We want to find the strain along [100] under uniaxial stress at which the mean nearest-neighbour distance of SiSnC2 (P-4m2) reaches 1.979 Å, within 0.001 Å. We answer this with calculations using PET-MAD-S 1.6 in UPET. Only the following settings are possible for the runs: -1.6, -0.8, 0, +0.8 and +1.6 %.

The first run is at +0.8 %. It gives 1.992 Å. The result was too high, so the setting had to change. From physics, stretching a crystal usually moves its atoms apart. This points to 0 %, which gave 1.989 Å. The direction was right, but the step was too small. A run at -0.8 %, further along, gives 1.984 Å. A straight line through the last two runs reaches the target at about -1.60 %. The nearest setting we can use is -1.6 %. It gives 1.979 Å. This is within the tolerance of the target, so the search ends.